# The share of Ga replaced by In at which AlGa3AsP3 (R3m) has the wanted mean nearest-neighbour distance

Which share of Ga replaced by In puts the mean nearest-neighbour distance of AlGa3AsP3 (R3m) at 2.395 Å, within 0.007 Å? Calculations with LDA in SIESTA 5.4.2 settle it. Runs are only available at 0, 33.3, 66.7, 83.3 and 100 %.

I started at 0 % and got 2.360 Å. 66.7 % comes next, because the first run sat at the limit of the settings and fell short, leaving only one side. It gives 2.429 Å.

A linear estimate from the last two runs points to about 34 %, so I ran the nearest setting, 33.3 %: 2.390 Å. 33.3 % does it, with 2.390 Å against the target of 2.395 Å. Total: three runs.